### Searching among point defects in crystals that contain nitrogen for a target substitution energy

Using PET-OMat-S in UPET, we compute the substitution energy of 14 point defects in crystals that contain nitrogen one by one until a candidate reaches 2.573 eV within 0.200 eV. Earlier calculations give the following values of change in volume per atom for the candidates.

```
candidate	crystal structure	defect	change in volume (%)
ZrNb2CN2	Immm	Ti-doped, cell of 30 atoms	-1.318
SrSnN2	P4/nmm	Nb-doped, cell of 32 atoms	-0.424
WN	WC type	Nb-doped, cell of 36 atoms	0.385
Zr3Hf3C2N2	Pm	Se-doped, cell of 30 atoms	3.918
W3Mo2N5	Cm	Ta-doped, cell of 30 atoms	0.435
TaNb4N5	P-6m2	S-doped, cell of 40 atoms	2.107
HfTi7N4	Amm2	C-doped, cell of 24 atoms	0.638
Sc7AlN8	Cmmm	Mg-doped, cell of 32 atoms	-0.311
Al4GaN5	R3m	In-doped, cell of 40 atoms	1.766
Zn2PN3	Cmc2_1	Sb-doped, cell of 36 atoms	6.871
TaMoN2	P-6m2	Ti-doped, cell of 36 atoms	-0.697
Zr2HfN3	Pmmn	Ti-doped, cell of 24 atoms	-1.169
LuSc3N4	R-3m	Zr-doped, cell of 32 atoms	0.256
Nb4WCN4	P3m1	P-doped, cell of 40 atoms	2.395
```

We select candidates using earlier results for point defects in crystals that contain nitrogen, in which a larger change in volume per atom mostly accompanies a higher substitution energy.

Nb-doped WN comes first, with a calculated substitution energy of -2.001 eV.

The result lies below the target, which points to P-doped Nb4WCN4 with its larger change in volume per atom of 2.395 %. It yields 2.800 eV.

A linear estimate from the last two results places the target near a change in volume per atom of 2.300 %. The nearest remaining candidate, S-doped TaNb4N5 with 2.107 %, yields 2.467 eV.

The crystal thus meets the target of 2.573 eV, and no further candidate is needed.